Picking a crystal by its density from crystals that contain oxygen

We search 13 crystals that contain oxygen for one with a density of 7.809 g/cm³, allowing 0.200 g/cm³ either way. Each candidate is calculated on its own, with MACE-MPA-0+D3(BJ) in MACE. The mean atomic mass is already known for every candidate. Here it is:

```
candidate	structure	mean atomic mass (u)
Sc2GaInO6	P-3m1	37.0
Sr2ZrHfO6	Fm-3m	54.1
ZrTiPb2O6	Amm2	64.9
CaTiO3	R-3	27.2
Ba3ZrSn2O9	Cmmm	59.0
KYPb2O6	I-42m	63.8
Sr2Ca2As2O	I4/mmm	60.2
Zn5Hg3O8	Pm	66.0
Ca2Ta2O7	Fd-3m	50.4
YScHf2O7	C2	54.8
Al3GaO6	Pm	24.7
LaScAl2O6	Imm2	33.4
Ti2N2O	Cmc2_1	27.9
```

Earlier results tell us something useful about crystals that contain oxygen: when the mean atomic mass is higher, the density is mostly higher as well. This guides which candidate we pick. The first candidate is Ba3ZrSn2O9, which gives 6.687 g/cm³. That is too low, so next we try a crystal with a higher mean atomic mass: Zn5Hg3O8, whose mean atomic mass is 66.0 u. It gives 7.796 g/cm³. This crystal meets the target of 7.809 g/cm³, so no more candidates need to be checked. In total the search took two runs.